This search looks for a formation energy of -2.7418 eV/atom, within 0.0600 eV/atom, among 12 crystals of space group C2/m. Each candidate is calculated in turn with PBEsol in VASP.

Earlier calculations give the mean nearest-neighbour distance of each candidate, as listed below.

| candidate | mean nearest-neighbour distance (Å) |
|---|---|
| Na7LiO4 | 2.15 |
| Cd2Ge3 | 2.73 |
| ScFe2BiO6 | 1.97 |
| ZrAl6W | 2.70 |
| LaZrAl8 | 2.67 |
| Zr2Ti2CoPt | 2.67 |
| Hf2TaW2C5 | 2.19 |
| TiSn3Se4S4 | 2.54 |
| TaGaN2O | 1.93 |
| YAl2GaN4 | 2.05 |
| La4AlAgSn2 | 3.03 |
| Y2Ge2O7 | 1.84 |

The choice of candidates follows a trend in earlier results for crystals of space group C2/m. There, a larger mean nearest-neighbour distance mostly comes with a higher formation energy.

The search begins with ScFe2BiO6. Its formation energy is -1.5702 eV/atom. Since the value is above the target, we try Y2Ge2O7, with a smaller mean nearest-neighbour distance of 1.84 Å. This gives -2.7118 eV/atom. The search is complete after two runs, as this crystal meets the target within the tolerance.